Finding the pressure that gives Ba2ZrHfO6 (P4/mmm) a target mean nearest-neighbour distance

This search asks at which pressure the mean nearest-neighbour distance of Ba2ZrHfO6 (P4/mmm) reaches 2.261 Å, within 0.001 Å. MACE-MPA-0 calculations in MACE 0.3.16 answer it. A run is possible at 0, 1.5, 3, 4.5 and 6 GPa, and at no setting in between or beyond.

Starting at 6 GPa, the calculation gives 2.255 Å. Because the value is too low and pressure usually brings the atoms closer together, the search chooses 3 GPa next. That run returns 2.268 Å. From a linear estimate through the last two points, the target lies near 4.6 GPa. We take 4.5 GPa, the nearest setting, and get 2.261 Å. With 2.261 Å at 4.5 GPa, the result lies within the tolerance, and the search ends after three runs.